The aim is to find the strain along [001] under uniaxial stress at which the volume per atom of Ta2O5 (C2/m) reaches 17.532 Å³, within 0.010 Å³. Calculations with PBEsol in SIESTA 5.4.2 answer this. Only the settings 0, +0.8, +1.6 and +2.4 % were available for the runs.

The first run, at 0 %, gives 17.349 Å³.

The result so far is too low. It is known that stretching a crystal usually gives it more volume. The next run therefore uses +1.6 %. It gives 17.530 Å³.

This value meets the target of 17.532 Å³ within the tolerance. The search is complete.